This entry seeks the biaxial strain in its plane at which ZrNCl (single layer) has a film height of 5.91 Å. A deviation of 0.02 Å is accepted. The runs use CHGNet 0.3.0 in the chgnet package. Only the settings -2.4, -1.2, 0, +1.2 and +2.4 % are available for runs.

The first run, at 0 %, gives 5.72 Å.

This is too low. One run does not show which way to go. A second run at -1.2 % gives 5.80 Å.

The last two runs define a straight line. It meets the target at about -2.9 %. At -2.4 %, the nearest setting, the value is 5.90 Å.

The tolerance is met. The search is complete after three runs.

The table below lists all runs in the order in which they were made.

| strain (%) | height (Å) |
|---|---|
| 0 | 5.72 |
| -1.2 | 5.80 |
| -2.4 | 5.90 |